### Biaxial strain in the (001) plane as a control parameter for the minimum direct gap of LiCl (rock salt)

This protocol describes a search for the biaxial strain in the (001) plane at which the minimum direct gap of LiCl (rock salt) equals 7.58 eV within 0.01 eV. All runs use r2SCAN in VASP. For this question, only the settings -2, -1, 0, +1 and +2 % are open to us in the runs.

Run 1 is made at +2 %. Result: 7.30 eV. The first run used a setting at one end of the available range, and its result came out too low. Only settings on one side are left to try, so the next run uses +1 %. It gives 7.39 eV. The last two runs, joined by a straight line, point to roughly −1.1 %. At −1 %, the nearest setting available, the result is 7.52 eV. From a linear estimate through the two most recent runs, the target should lie at about −1.9 %. The next run is at −2 %, the nearest available setting, and gives 7.58 eV. Since this value is within the tolerance, we stop here, after four runs.